Which biaxial strain in the (0001) plane gives BN (P-6m2) a band gap of 3.77 eV, to within 0.01 eV? This is determined by calculations with GFN1-xTB in tblite 0.8.0. The available settings are 0, +1, +2 and +3 %, and runs at any other setting are not possible.

Starting at 0 % gives 3.97 eV. Because the first run sat at the edge of the range and its value was too high, the search can only move in one direction. +1 % is next and yields 3.89 eV. The direction was right, but the step was too short. Continuing to +2 % gives 3.81 eV. The change was in the right direction but too small. A run further on, at +3 %, yields 3.74 eV. +2 % and +3 % are adjacent and their results straddle 3.77 eV. Neither is close enough. +3 % gives the smaller deviation, with 3.74 eV. On a straight line, 3.77 eV would be reached at about +2.6 %.

The following table gives all runs in the order in which they were carried out.

```
strain (%)  band gap (eV)
0                    3.97
1                    3.89
2                    3.81
3                    3.74
```